For MgTe (R3m), the density is to be brought to 5.6 g/cm³, within 0.1 g/cm³, by varying the share of Mg replaced by Cd. Calculations with r2SCAN in the unnamed code supply the values. Runs can be performed at 0, 16.7, 66.7, 83.3 and 100 % and at no other settings.

Starting at 83.3 %, the calculation returns 5.3 g/cm³.

Since the value is too low and one run cannot indicate the direction, 100 % is tried next and gives 5.7 g/cm³.

The search ends here, after two runs. The result is within the tolerance.